The aim is to find the share of Cd replaced by Mg that gives CdTe (wurtzite) a lattice parameter a of 4.6070 Å, to within 0.0030 Å. We run calculations with PBE in GPAW to find it. The runs are limited to 0, 25, 50, 75 and 100 %.

We start at 75 %. The result is 4.6224 Å. This is above the target. We cannot yet tell which way to move. A second run at 25 % gives 4.6500 Å. The last step moved away from the target. We try 100 % instead, on the other side. This gives 4.6065 Å. This is within the tolerance of the target, so the search ends. To reach exactly 4.6070 Å, interpolation between the runs suggests a setting of about 99.2 %.